**Log: volume per atom of Cu2GeSe3 (Cc) as a function of strain along [100] under uniaxial stress**

Target for Cu2GeSe3 (Cc): a volume per atom of 21.254 Å³, within 0.008 Å³. I change the strain along [100] under uniaxial stress and calculate each setting with PBEsol in GPAW. My runs have to be done at one of -1, -0.5, 0, +0.5 and +1 %.

At 0 % the result is 21.277 Å³. Result is too high. From physics, stretching a crystal usually gives it more volume. Next I ran -1 %, and it gave 21.194 Å³. Drawing a straight line through the last two points puts the target near -0.28 %. At -0.5 %, the nearest available, the result is 21.236 Å³. Neither -0.5 % nor 0 % gets within tolerance of the target, although 21.254 Å³ lies between their results and they are adjacent settings. I note -0.5 % as the closest, with 21.236 Å³. A straight line through both results crosses 21.254 Å³ at about -0.28 %.